For ZnSe (zinc blende), the pressure is varied until the minimum direct gap is within 0.005 eV of 1.341 eV. All runs use PBE+D3(BJ) in CP2K. The data set contains runs at 0, 0.5, 1 and 1.5 GPa and at no other settings.

At 0.5 GPa, the first calculation yields 1.313 eV. The result is too low. A second point at 1.5 GPa is needed to establish the direction. It gives 1.373 eV. From the last two points, a straight line predicts the target at about 0.97 GPa. Running at 1 GPa, the nearest available value, gives 1.343 eV. The result matches 1.341 eV within the tolerance. The search ends after three runs.

For reference, the complete list of runs follows, ordered by time of execution.

```
pressure (GPa)  minimum direct gap (eV)
0.5                               1.313
1.5                               1.373
1                                 1.343
```